Using UPET with PET-OMAD-S, we calculate the maximum zone-centre phonon frequency without LO shift of 10 crystals of space group Amm2, one at a time, looking for a value of 174.0 cm⁻¹ within 30.0 cm⁻¹.

From previous calculations we already know the bulk modulus of each candidate. These values are collected in the following table.

```
candidate,bulk modulus (GPa)
HfTaNb4N6,286
TiSi3C4,194
K5PS4Cl2,15
GaIn3AsN3,106
Si7Sn,79
ZrSi3C4,180
ZrHfTi2N2,188
Y2GaSn2Bi,61
In7Au4Sb,70
HfSi3C4,184
```

In earlier results for crystals of space group Amm2, crystals with a higher bulk modulus have usually had a higher maximum zone-centre phonon frequency without LO shift. The search makes use of this trend.

For ZrSi3C4, the first candidate, the calculated maximum zone-centre phonon frequency without LO shift is 820.7 cm⁻¹. This is too high, so the next candidate should have a lower bulk modulus: Y2GaSn2Bi, with 61 GPa. It gives 182.4 cm⁻¹. That matches the target of 174.0 cm⁻¹ within the tolerance, and the search is complete after two runs.